Using PBE in the unnamed plane-wave code, I calculate the elastic constant C11 of 11 crystals of space group R-3m that contain oxygen one at a time until one gives 46 GPa within 9 GPa. The table gives the volume per atom of each candidate, taken from earlier calculations.

```
candidate   volume per atom (Å³)
RbKSn2O3                   23.71
LiAlO2                      8.27
Mg4ZnO5                     9.73
CsTe2O6                    16.40
MgZn3O4                    10.02
KBiO2                      17.99
Mg3Zn2O5                    9.83
RbKCu2O3                   25.44
FeO                         9.70
RbKCd2O3                   29.69
Li2Mn3CdO8                 11.47
```

I chose candidates with this in mind: among crystals of space group R-3m that contain oxygen, earlier results show that the elastic constant C11 is mostly lower where the volume per atom is larger.

1. CsTe2O6 comes first, and its elastic constant C11 is 195 GPa.
2. That is too high, so I take a crystal with a larger volume per atom next: RbKCu2O3, with 25.44 Å³. It gives 77 GPa.
3. A straight line through the last two results puts the target at a volume per atom of about 27.81 Å³. Of the remaining candidates, RbKCd2O3 comes nearest (29.69 Å³), and it gives 47 GPa.

It matches the target of 46 GPa, so the search ends with this crystal.